# The minimum direct gap of crystals of space group C2/m and the choice of a candidate

Which of 11 crystals of space group C2/m has a minimum direct gap of 1.1 eV, within 0.1 eV? The minimum direct gap is calculated with HSE06 in VASP for one candidate at a time. The geometries come from an earlier relaxation with PBE.

Below, each candidate is listed with its mean atomic mass, which is already known.

| candidate | mean atomic mass (u) |
|---|---|
| Bi4PBrO4 | 101.08 |
| HfTi3O8 | 37.51 |
| Si2Sn | 58.29 |
| HfZnTl2S4 | 97.61 |
| Si3GeO8 | 23.74 |
| SiGe4PbN8 | 45.56 |
| Pb5TeS4 | 129.18 |
| TiO2 | 26.62 |
| ScTaPb2S6 | 83.27 |
| AlInCu2O4 | 41.61 |
| LiAg3Br4 | 81.27 |

The choice of candidates rests on earlier results for crystals of space group C2/m: in these, a higher mean atomic mass usually comes with a smaller minimum direct gap.

The first candidate is HfZnTl2S4, whose minimum direct gap comes out as 2.1 eV.

This is too high, so a crystal with a higher mean atomic mass comes next: Pb5TeS4, with a mean atomic mass of 129.18 u. It gives 1.1 eV.

The value matches 1.1 eV within the tolerance, so this is the crystal sought.